### GaIn2As2P (Cm): in-plane stress against biaxial strain in the (001) plane

We search for the biaxial strain in the (001) plane that brings the in-plane stress of GaIn2As2P (Cm) to 2.194 GPa. The tolerance is 0.200 GPa. All runs use LDA in CP2K. We can run at -2, -1, +1 and +2 %. No other settings are possible.

First run: at -2 %, the value is -2.407 GPa. So far the result is too low. Since more stretching needs more tensile stress, the next run uses -1 %. The result is -1.172 GPa.

A straight line through the two latest points suggests +1.7 %. Running at +2 %, as close as the settings allow, gives 2.110 GPa. The result lies within the tolerance. No further runs are needed.